## Searching crystals of space group Pmm2 that contain oxygen for a target maximum atomic spin moment

We searched 8 crystals of space group Pmm2 that contain oxygen for a maximum atomic spin moment of 0.97 μB (tolerance 0.01 μB), calculating one candidate after another with PBE in GPAW 26.7.0.

Previous calculations provide the density of states near the Fermi level for every candidate, listed below.

| candidate | DOS within 0.2 eV of the Fermi level (states/eV per atom) |
|---|---|
| TiHClO | 0.329 |
| KTiTeO | 0.595 |
| KTiSeO | 0.458 |
| LaCoSO2 | 0.587 |
| KTiSO | 0.481 |
| TaFePb2O6 | 0.214 |
| CsTiSeO | 0.460 |
| RbTiSeO | 0.449 |

For crystals of space group Pmm2 that contain oxygen, earlier results show that a higher density of states near the Fermi level mostly goes with a smaller maximum atomic spin moment. The choice of candidate follows this.

The first candidate is LaCoSO2, with a maximum atomic spin moment of 0.38 μB.

Since the value falls short, we chose CsTiSeO, with a lower density of states near the Fermi level of 0.460 states/eV per atom, and obtained 0.68 μB.

The last two results, taken on a straight line, point to a density of states near the Fermi level near 0.337 states/eV per atom. Next is TiHClO, closest at 0.329 states/eV per atom. It gives 0.97 μB.

That identifies the crystal sought, and no further candidates are needed.